For WMoAs2P2 (Cm), the density should come to 8.40 g/cm³, within 0.01 g/cm³, and the task is to find the strain along [001] under uniaxial stress that does this. Calculations are made with vdW-DF-cx in SIESTA 5.4.2. Runs are possible only at the following settings: -1, 0, +1 and +2 %.

At +1 % the result is 8.44 g/cm³. So far the result is too high. It is known that stretching a crystal usually lowers its density. That points to +2 % as the next setting, and it gives 8.40 g/cm³. The result is within the tolerance, so no further runs are needed. The search took two runs in total.